A crystal with an electron affinity of 4.30 eV, within a tolerance of 0.05 eV, is sought among 9 sheets that contain iodine. Calculations are performed one crystal at a time, with LDA in VASP 6.6.1. These calculations start from structures relaxed with a different method, PBE+D3(BJ).

The table below lists the band gap of the candidates, as determined in earlier calculations.

```
candidate	form	band gap (eV)
AsI3	single layer	2.14
BiSbS2I2	2 layers	1.51
LaYI2O2	2 layers	3.42
Bi2PICl2	2 layers	0.96
CdGeI4	single layer	1.84
BiI3	4 layers	2.26
Ga2Te2ICl	4 layers	1.37
CuI	2 layers	1.70
CaPb3I8	2 layers	2.57
```

In earlier results for sheets that contain iodine, the band gap and the electron affinity mostly move in opposite directions: a larger band gap goes with a smaller electron affinity. This trend is used in selecting the next candidate.

The search begins with Bi2PICl2, giving 4.36 eV. As the last result is too high, BiSbS2I2, with a larger band gap (1.51 eV), was calculated next and gave 4.87 eV. The result for BiSbS2I2 moved away from the target, contrary to the rule of thumb, so the band gap is evidently not the only factor. The search continues. Since the value was above the target, BiI3 was tried next, with a larger band gap of 2.26 eV. The result was 4.29 eV. This crystal reproduces 4.30 eV within the tolerance and is therefore the one that was looked for.